We want the pressure at which Co3PtSiS2 (R-3m) has a maximum atomic spin moment of 0.46 μB, within 0.01 μB. To find it, runs are made with PBEsol in GPAW. The choice of settings is limited to 0, 5, 10, 15 and 20 GPa, and no further values can be calculated.

Starting at 0 GPa, we obtain 0.71 μB. With the first setting already at the limit of the range and its result too high, every remaining candidate lies on one side. Next in line is 10 GPa, with a result of 0.52 μB. The last two points, joined by a straight line, reach the target at about 13.2 GPa. The closest available setting, 15 GPa, gives 0.46 μB. That is close enough to the target to count, and the search ends here.